### Searching crystals that contain boron for a chosen shear modulus

This search runs through 14 crystals that contain boron, one PET-MAD-S 1.6 calculation in UPET at a time, until a shear modulus of 42 GPa, within 5 GPa, turns up.

Earlier calculations already give the volume per atom of each candidate, listed below.

| candidate | structure | volume per atom (Å³) |
|---|---|---|
| AlB2PN2 | Imm2 | 12.8 |
| In4B4As3P5 | Pmm2 | 18.7 |
| InBSbP | Pmm2 | 21.3 |
| AlGa2BP4 | Pm | 18.0 |
| Al3GaB2P6 | Cm | 17.3 |
| Zr3NbB8 | P6/mmm | 10.0 |
| In2MoB2 | Imm2 | 15.6 |
| Ga3BP4 | P-43m | 17.8 |
| Al3InB2N6 | P3m1 | 9.8 |
| In2BAsP2 | Cm | 20.9 |
| B6AsP5 | Cm | 12.0 |
| GaBP2 | Ima2 | 15.7 |
| InBPN | R3m | 13.8 |
| VWB4 | Pmma | 8.2 |

Earlier data on crystals that contain boron suggest that the volume per atom and the shear modulus move apart: a larger volume per atom mostly comes with a lower shear modulus. The choice of candidates follows this.

First up is Al3InB2N6, yielding 54 GPa. Too high. We turn to B6AsP5, whose volume per atom is larger at 12.0 Å³, and obtain 150 GPa. Here the rule of thumb fails: B6AsP5 lands further from the target, and the volume per atom proves only a rough guide. The search continues. To bring the value down, we try In2BAsP2, with a volume per atom of 20.9 Å³, which is larger. It returns 43 GPa. That matches the target of 42 GPa, and the search ends after three runs.